The pressure at which ScAuCl4 (C2/m) reaches a chosen lattice parameter b

Using PBE+D3(BJ) in GPAW, I searched for the pressure at which the lattice parameter b of ScAuCl4 (C2/m) equals 3.6129 Å, within a tolerance of 0.0060 Å. Runs are possible only at the following settings: 0, 1.5, 3 and 6 GPa.

A first run at 0 GPa gave a value of 3.7235 Å. With the result too high, I relied on the fact that pressure usually shortens the lattice parameters. That points towards 3 GPa, which gave 3.6636 Å. The last two runs, joined by a straight line, suggest about 5.5 GPa. At 6 GPa, the nearest setting available, the result was 3.6120 Å. With this result the target is met within the tolerance, after three runs.